This section looks for the pressure that gives Pd4SiGe (P-6m2) a density of 10.698 g/cm³, allowing a tolerance of 0.020 g/cm³. The calculations were carried out with PBEsol in VASP. It should be said that runs could only be carried out at 0, 3, 6 and 9 GPa, and no intermediate settings were considered.

I started at 0 GPa, which gives 10.235 g/cm³. It is known that pressure raises the density. As the result up to this point was too low, this pointed towards 6 GPa, which gave 10.545 g/cm³.

A linear estimate from the last two runs puts the target at roughly 9.0 GPa, so the next run was at 9 GPa, the closest setting available. It gives 10.686 g/cm³. The result is within the tolerance of the target, so the search finished after three runs.